We look for the share of V replaced by Cr at which V (bcc) has a mean nearest-neighbour distance of 2.4978 Å (to within 0.0060 Å), using SevenNet-l3i5 in SevenNet 0.13.0. Runs can be performed at 0, 25, 50, 75 and 100 %, but not at any intermediate setting.

We start at 0 %, which gives 2.5954 Å.

Starting from an extreme setting, the first result came out too high. This leaves the settings on one side only, and the next run, with 25 %, yields 2.5581 Å.

Drawing a straight line through the latest two points puts the target near 65 %. At 75 %, the closest setting, the result is 2.4957 Å.

The result falls within the tolerance, and no further runs are needed.

The table below lists all runs described above, in the order in which they were made.

| share replaced (%) | mean nearest-neighbour distance (Å) |
|---|---|
| 0 | 2.5954 |
| 25 | 2.5581 |
| 75 | 2.4957 |